## Screening crystals of space group I4_1/a that contain oxygen for a target density

The question here is which of 8 crystals of space group I4_1/a that contain oxygen has a density of 7.75 g/cm³, within 0.10 g/cm³, where the density is calculated with SevenNet-0+D3(BJ) in SevenNet one candidate at a time.

Each candidate's mean atomic mass is known in advance, as shown in the following table.

```
candidate  mean atomic mass (u)
HfSiO4                    45.10
HfGeO4                    52.52
GeSnO4                    42.56
SnSiO4                    35.13
ZrSiO4                    30.55
AgReO4                    59.68
ScVO4                     26.65
ZrHfO4                    55.62
```

The choice is guided by a pattern seen in earlier results for crystals of space group I4_1/a that contain oxygen: a higher mean atomic mass mostly comes with a higher density. A first calculation for SnSiO4 gives a density of 5.89 g/cm³. Because the result is too low, we choose HfGeO4 next, whose mean atomic mass of 52.52 u is higher. Its value is 8.41 g/cm³. A straight line through the last two results puts the target at a mean atomic mass of about 47.97 u. Of the remaining candidates, HfSiO4 comes nearest with 45.10 u, and it gives 7.73 g/cm³. This crystal meets the tolerance, and the search closes after three runs.